Task: among 10 crystals that contain germanium, find one with a formation energy of -2.646 eV/atom, within 0.100 eV/atom. Each candidate is calculated in turn with PBE in VASP 6.6.1. Each candidate has a known volume per atom from earlier calculations. See the table.

| candidate | volume per atom (Å³) |
|---|---|
| HfGeSn2As4 (Cm) | 30.0 |
| Si2Ge5C (P-42m) | 19.7 |
| Hf3GeO8 (C2/m) | 11.9 |
| Ge4SnSe5 (I4/mmm) | 23.9 |
| GeBi2Te3Se (Imm2) | 34.6 |
| NiGe (Pnma) | 13.7 |
| GaGeBiS4 (I-4m2) | 22.4 |
| Ir4SiGe3 (I4mm) | 15.2 |
| GeSnBi2O7 (Imma) | 13.2 |
| Ti3GeO8 (Cmmm) | 10.5 |

Earlier results for crystals that contain germanium show that a larger volume per atom mostly goes with a higher formation energy. We use this to choose. The calculation for GaGeBiS4 comes first. It gives a formation energy of -0.196 eV/atom. This is too high, so we need a smaller volume per atom. Ti3GeO8 has 10.5 Å³. Its result is -2.664 eV/atom. This crystal fits. The search stops here.